### Biaxial strain in the (001) plane required for a target density in ZnS (zinc blende)

For ZnS (zinc blende), the biaxial strain in the (001) plane is varied until the density is within 0.008 g/cm³ of 4.076 g/cm³. The runs use PBE in CP2K 2026.2. Results can be obtained for -2.4, -1.2, 0, +1.2 and +2.4 %, and for no setting in between or beyond.

Starting at 0 %, the result is 3.989 g/cm³. The next run uses −2.4 % and gives 4.076 g/cm³. It was chosen because the value so far is too low and stretching a crystal usually lowers its density. The result lies close enough to the target of 4.076 g/cm³, so no further run is needed.